We ask at which pressure the mean nearest-neighbour distance of MoPBr (P-6m2) reaches 2.524 Å, within 0.001 Å, and answer with PBE+D3(BJ) calculations in VASP 6.6.1. Runs are available at 0, 1.5, 3 and 6 GPa and at no other setting.

A first calculation at 0 GPa gives 2.533 Å. The value so far is too high. Since pressure usually brings the atoms closer together, the search moves to 1.5 GPa, which gives 2.526 Å.

The change points the right way but falls short. We go on to 3 GPa and obtain 2.521 Å. Settings 1.5 GPa and 3 GPa are neighbours, and their results enclose the target of 2.524 Å. Neither result lies within the tolerance, so the search stops without a match. The nearest result belongs to 1.5 GPa (2.526 Å), and a straight line between the two reaches 2.524 Å at roughly 2.1 GPa.